## A search among crystals that contain antimony for a target mean nearest-neighbour distance

The aim is to identify which of 16 crystals that contain antimony has a mean nearest-neighbour distance of 2.4213 Å, to within 0.0200 Å. The mean nearest-neighbour distance is calculated with PBEsol in Quantum ESPRESSO 7.5, one candidate at a time. The table below gives the mean atomic mass of the candidates, known before the search begins.

| candidate | structure | mean atomic mass (u) |
|---|---|---|
| ZnSiSb2 | R3m | 84 |
| Y3Ga2Ir2Sb2 | C2/m | 115 |
| Na3SbTe4 | I-43m | 88 |
| CuAg2SbSe4 | Pmm2 | 90 |
| SrAg3AuSb2 | R3m | 122 |
| MgSb2O6 | P4_2/mnm | 40 |
| Ca3SbP | Pmm2 | 55 |
| Al2GaSbP2 | Imm2 | 51 |
| In10SbAs6P3 | P1 | 91 |
| Al6SbAs3P2 | Cm | 48 |
| NbFeSb | half-Heusler | 90 |
| Al3GaSb2As2 | P-4m2 | 68 |
| SrCuSb | P6_3/mmc | 91 |
| Cs3SbBr6 | Fm-3m | 100 |
| GeSb2Te4 | I-4m2 | 118 |
| Ga5Sb2As2P | R3m | 77 |

In selecting candidates, use is made of the observation, based on earlier results for crystals that contain antimony, that a higher mean atomic mass is mostly associated with a larger mean nearest-neighbour distance.

As the first candidate, ZnSiSb2 is calculated, yielding a mean nearest-neighbour distance of 2.5696 Å. The result is above the target, which points to a crystal with a lower mean atomic mass. For Al3GaSb2As2, with a mean atomic mass of 68 u, the value obtained is 2.5391 Å. Since the result exceeds the target, the next candidate is chosen with a lower mean atomic mass. This is Al2GaSbP2, with a mean atomic mass of 51 u, and its calculation yields 2.4272 Å. The result matches the target of 2.4213 Å within the tolerance, so this crystal is identified as the one sought.